We look for the pressure at which GaAl3N4 (P-43m) has a lattice parameter a of 4.4090 Å. A deviation of up to 0.0060 Å is accepted. The calculations use PBEsol in VASP 6.6.1. The available settings are limited to 0, 5, 10 and 20 GPa.

The first run is at 20 GPa. It gives 4.2837 Å.

The current value is too low. From physics, pressure usually shortens the lattice parameters. The search therefore moves to 5 GPa. This run gives 4.3716 Å.

The last two runs define a straight line. That line meets the target at about -1.4 GPa. The next run is at the nearest available setting, 0 GPa, and gives 4.4067 Å.

The result falls inside the tolerance. The search is complete.